For 9 crystals that contain lanthanum, the question is which one has a band gap of 3.53 eV, give or take 0.10 eV. The band gap of each candidate is calculated in turn with revPBE in GPAW 26.7.0. All structures were first relaxed with PBE, and these relaxed structures were used here. Known values of mean atomic mass for all candidates are listed here.

| candidate | structure | mean atomic mass (u) |
|---|---|---|
| LaCu2Si2 | I4/mmm | 64.4 |
| LaRhGe3 | I4mm | 91.9 |
| LaLuAl2O6 | P-3m1 | 46.4 |
| LaScAl2O6 | P-3m1 | 33.4 |
| LaRu2Si2 | I4/mmm | 79.4 |
| NaLaSn2O6 | I-42m | 49.5 |
| LaY2ScO6 | P3m1 | 45.8 |
| LaCo2SiGe | I4mm | 71.5 |
| LiLaSn2O6 | I-42m | 47.9 |

Earlier results for crystals that contain lanthanum show that those with a higher mean atomic mass mostly have a smaller band gap. This guides the choice of candidates. For LiLaSn2O6, the first candidate, the result is 1.99 eV. With the result too low, LaScAl2O6 follows, having a lower mean atomic mass of 33.4 u. It gives 3.62 eV. Here the search is complete. This is the crystal that matches 3.53 eV.